So for MoSeS (single layer), we're looking for the biaxial strain in its plane where the minimum direct gap comes out at 1.391 eV, within 0.020 eV. The runs are PBE, done in Quantum ESPRESSO 7.5. The choices are -1, 0, +1 and +2 %. Those are the only settings we can run.

Let's begin at 0 %. We get 1.574 eV.

The value is too high. To see which way it moves, we need a second run. At −1 % it's 1.682 eV.

Draw a straight line through the last two runs. It hits the target at about +1.7 %. The nearest setting we can use is +2 %. There we get 1.378 eV.

That is close enough to 1.391 eV. The search is done after three runs.

Here is the full list of runs, in the order they were done.

| strain (%) | minimum direct gap (eV) |
|---|---|
| 0 | 1.574 |
| −1 | 1.682 |
| 2 | 1.378 |